Calculations with vdW-DF-C09, performed in SIESTA 5.4.2, are used to determine the pressure at which the lattice parameter a of Cd5SeS4 (R3m) equals 4.1497 Å to within 0.0090 Å. Within this study, a crystal can be evaluated at 0, 2, 4 and 6 GPa only.

The first run, at 0 GPa, gives 4.1738 Å.

So far the value is too high. It is known that pressure usually shortens the lattice parameters. The search therefore moves to 4 GPa, and the result is 4.0943 Å.

The last two results, joined by a straight line, point to about 1.2 GPa. Calculation at the nearest available setting, 2 GPa, returns 4.1296 Å.

The adjacent settings 0 GPa and 2 GPa enclose the target of 4.1497 Å between their results, and no further setting lies between them. Neither result is within the tolerance. The closest result is that of 2 GPa, 4.1296 Å, and a straight line between the two reaches the target near 1.1 GPa.